Which value of the pressure gives Al2B3P2N3 (Cm) the required band gap

Here is a search problem. For Al2B3P2N3 (Cm), at which pressure does the band gap come to 1.16 eV within 0.02 eV? The runs use HSE03 in the unnamed plane-wave code. The structures used here were relaxed beforehand with r2SCAN. Only the settings 0, 5, 10, 15 and 20 GPa are open to us, so we work with these.

Our first try is at 10 GPa, and it comes out at 1.24 eV. Too high so far. To see which way the value moves, we make a second run at 0 GPa, which gives 1.41 eV. Using a linear estimate through the last two points gives about 14.7 GPa. The nearest setting is 15 GPa, and there the value is 1.16 eV. This is within the tolerance, so the search ends here.